### AlIn4P5 (R3m): setting the strain normal to the plane with the biaxial strain in the (10-10) plane

The question here is at which biaxial strain in the (10-10) plane the strain normal to the plane of AlIn4P5 (R3m) reaches 0.805 %, within 0.200 %. We answer it with PET-OMat-S calculations in UPET 0.3.1. The available settings are limited to -2.4, -1.2, +1.2 and +2.4 %.

The first run, at +2.4 %, gives -1.556 %.

Our current value is too low, and a crystal that is stretched in a plane usually gets thinner across it. The search therefore moves to +1.2 %, which gives -0.816 %.

From a straight line through the previous two runs, the estimate is about -1.4 %. The next run is at -1.2 %, as near to it as we can get, giving 0.861 %.

The result falls within the tolerance, so the search is finished after three runs.

To close this part, the table below shows each of the runs in turn, in the order they were made.

```
strain (%),normal strain (%)
2.4,-1.556
1.2,-0.816
-1.2,0.861
```